This section describes a search among 8 crystals that contain germanium for a longitudinal speed of sound of 5.02 km/s, allowing 0.07 km/s. Candidates are calculated one at a time with r2SCAN in the unnamed code. For each candidate, the mean nearest-neighbour distance is already known from earlier calculations, and we list it below.

| candidate | mean nearest-neighbour distance (Å) |
|---|---|
| SrGeO3 (cubic perovskite) | 2.0590 |
| Si2GeSn3N8 (Cm) | 1.9115 |
| Si4GeC5 (P3m1) | 1.8934 |
| BaGeO3 (cubic perovskite) | 2.1207 |
| SiGe2Sn3N8 (Cm) | 1.9592 |
| CoGe2 (fluorite) | 2.4253 |
| Ge3Sn3N8 (Imm2) | 1.9929 |
| CaGeO3 (cubic perovskite) | 2.0210 |

For crystals that contain germanium, earlier results indicate that the longitudinal speed of sound is mostly lower where the mean nearest-neighbour distance is larger. The choice of candidates follows this trend.

The search opens with Si4GeC5, which gives 11.17 km/s. Too high. Following the rule of thumb, we move to a larger mean nearest-neighbour distance and calculate BaGeO3 (2.1207 Å), which gives 6.84 km/s. To bring the value down, the next candidate is CoGe2, with a larger mean nearest-neighbour distance, namely 2.4253 Å. Its result is 4.98 km/s. This is close enough to the target of 5.02 km/s, so this is the crystal we set out to find.